### Uniaxial stress of CuAg (R-3m) as a function of strain along [0001] under uniaxial stress

The task is to locate the strain along [0001] under uniaxial stress for which the uniaxial stress of CuAg (R-3m) equals 1.1 GPa, with a tolerance of 0.2 GPa. All runs use MEAM in LAMMPS 22 Jul 2025. Calculations are available only at -1.5, -0.75, +0.75 and +1.5 %, so the question can be answered only for these settings.

The search begins at +1.5 %, where the result is 2.1 GPa. As the result is too high and more stretching needs more tensile stress, the search moves to -0.75 %. That run gives -1.1 GPa.

Drawing a straight line through the two most recent results puts the target near +0.80 %. The closest setting that can be used, +0.75 %, yields 1.1 GPa. With this value inside the tolerance, no further runs are needed.

Listed in the table that follows are all of the runs discussed above, from first to last.

| strain (%) | uniaxial stress (GPa) |
|---|---|
| 1.5 | 2.1 |
| -0.75 | -1.1 |
| 0.75 | 1.1 |